# Lattice parameter a across crystals of the CsCl type and choice of a crystal with the wanted value

The aim is to identify, among 11 crystals of the CsCl type, one with a lattice parameter a of 3.151 Å (within 0.050 Å), calculating candidates one after another with PBEsol in the unnamed plane-wave code.

The table that follows gives the mean atomic mass of each candidate, known in advance.

```
candidate	mean atomic mass (u)
PdIn	111
LiH	4
FeCo	57
TlCl	120
TlI	166
ScAl	36
TlBr	142
TiAl	37
SrTe	108
HfPd	142
TiAs	61
```

In earlier results for crystals of the CsCl type, a higher mean atomic mass usually came with a larger lattice parameter a. Candidates were selected with this in mind.

The first candidate is SrTe, with a calculated lattice parameter a of 4.014 Å. As the value is above the target, LiH is chosen next for its lower mean atomic mass of 4 u, and it gives 2.491 Å. From a straight line through the two most recent results, the target corresponds to a mean atomic mass of roughly 49 u. The nearest remaining candidate, FeCo (57 u), gives 2.800 Å. Below target. Next is TiAs, chosen for its higher mean atomic mass (61 u), with the result 3.151 Å. The search thus ends with this crystal, which meets the target within the tolerance.